The aim is to identify, among 8 crystals that contain germanium, one whose minimum direct gap equals 3.90 eV within 0.08 eV. Each candidate is calculated separately in VASP 6.6.1 using HSEsol. The calculations start from structures that had already been relaxed at the PBEsol level.

The table below gives the known mean atomic mass for every candidate.

```
candidate   structure  mean atomic mass (u)
In2Ag2GeS6         Cc                    65
Si5Ge3           Amm2                    45
SiGe             Pmma                    50
TiGeO4        P-42_1m                    31
ZrSi4GeN8          Pm                    28
Si2Ge3Sn         Imm2                    65
Si7Ge3            R3m                    41
Si2Ge            C2/m                    43
```

Previous results for crystals that contain germanium suggest that the minimum direct gap is mostly smaller when the mean atomic mass is higher, and the candidates are chosen accordingly.

The first candidate is Si2Ge, whose minimum direct gap comes out as 1.17 eV. With the value too low, ZrSi4GeN8 is chosen next for its lower mean atomic mass of 28 u. The calculation returns 3.92 eV. The result is within the tolerance, and the search ends with this crystal.